We want the biaxial strain in the (100) plane at which HfSnO4 (Pmma) has an effective hole mass of 4.01 mₑ, to within 0.03 mₑ. The runs use r2SCAN+D3(BJ)-ATM in the unnamed plane-wave code. The available settings are -4.5, -3, -1.5 and 0 %. There are no runs at any other setting.

Starting point: −3 %, which gives 3.72 mₑ.

−4.5 % next, since the result is too low and a single run shows no direction. It gives 3.48 mₑ.

A straight line through the last two runs reaches the target at about −1.2 %. The nearest available setting is −1.5 %, which gives 3.92 mₑ.

Closer, but not there yet. Further in the same direction, at 0 %, we get 4.01 mₑ.

That is close enough to 4.01 mₑ, within the tolerance, so the search ends after four runs.